The task is to find a crystal with a transverse speed of sound of 4.54 km/s, within 0.10 km/s, among 14 crystals that contain carbon. Calculations run one by one with PET-OMat-S in UPET.

Each candidate's mean atomic mass is known in advance:

```
candidate          mean atomic mass (u)
V3CN2 (C2/m)                         32
HfTi2C2N (P-3m1)                     52
TaCrC2 (P-6)                         64
Nb2RuC (P6_3/mmc)                    75
In2Co6CN (Fm-3m)                     61
Zr5CN4 (I4/m)                        52
NbVCN (Pmm2)                         42
MoGeSnC (Pmm2)                       75
ZrTi2CN2 (P3m1)                      38
TiWC (P3m1)                          81
Ge4SnC (P3m1)                        70
Ge2Pb5C3 (Imm2)                     122
Li6SeC (P-6m2)                       17
TaVC (P3m1)                          81
```

Known trend for crystals that contain carbon: as mean atomic mass rises, transverse speed of sound mostly falls. The choice of candidates follows this.

The first candidate is TiWC. Its transverse speed of sound comes out as 3.20 km/s. Too low. So the next pick has a lower mean atomic mass. HfTi2C2N, with 52 u, gives 4.60 km/s. This crystal fits. The search is complete after two runs.